# WMoSe4 (P-6m2): finding the biaxial strain in the (0001) plane that gives a target mean nearest-neighbour distance

We sought the biaxial strain in the (0001) plane at which the mean nearest-neighbour distance of WMoSe4 (P-6m2) reaches 2.537 Å, within 0.001 Å. The mean nearest-neighbour distance was calculated with PET-OMat-S+D3(BJ) in UPET. Only -0.75, 0, +0.75 and +1.5 % are available as settings for the runs.

At 0 %, the result is 2.530 Å.

It is known that stretching a crystal usually moves its atoms apart. The result so far was too low, so the next setting was +1.5 %. This gave 2.540 Å.

The linear estimate is +1.05 %. The nearest setting we can use is +0.75 %. It gives 2.535 Å.

The search ended without a setting that meets the tolerance. The results for the neighbouring settings +0.75 % and +1.5 % bracket the target of 2.537 Å, yet both miss it. +0.75 % comes closest, at 2.535 Å. A linear fit between the two points crosses the target at about +1.05 %.